GeSe (rock salt): pressure required for a target mean nearest-neighbour distance

The pressure is sought at which GeSe (rock salt) has a mean nearest-neighbour distance of 2.776 Å, within 0.002 Å, using calculations with r2SCAN in GPAW. No settings other than 0, 1, 2 and 3 GPa were accessible to the calculations.

The search starts at 3 GPa, which gives 2.763 Å. It is known that pressure usually brings the atoms closer together. As the current value is too low, the next run uses 1 GPa and gives 2.788 Å.

Drawn through the last two runs, a straight line meets the target at about 2.0 GPa. The next run is at 2 GPa, the nearest setting, and gives 2.775 Å. The result meets the target of 2.776 Å within the tolerance, so the search stops here.